This search looks for the biaxial strain in the (0001) plane that gives NbCrSiC (R3m) a density of 6.36 g/cm³ ± 0.01 g/cm³. The runs are made with PBEsol in VASP 6.6.1. Results can be obtained at -2.4, -1.6, -0.8 and 0 % only.

A first calculation at 0 % yields 6.30 g/cm³. So far the value is too low. It is known that stretching a crystal usually lowers its density. This points to -1.6 % as the next setting. The result is 6.42 g/cm³.

The linear estimate from the last two runs is about -0.80 %. The next run uses the nearest available setting, -0.8 %, and gives 6.36 g/cm³. The result is close enough to the target. No further runs are needed.

The runs, in the order in which they were made, are as follows.

| strain (%) | density (g/cm³) |
|---|---|
| 0 | 6.30 |
| -1.6 | 6.42 |
| -0.8 | 6.36 |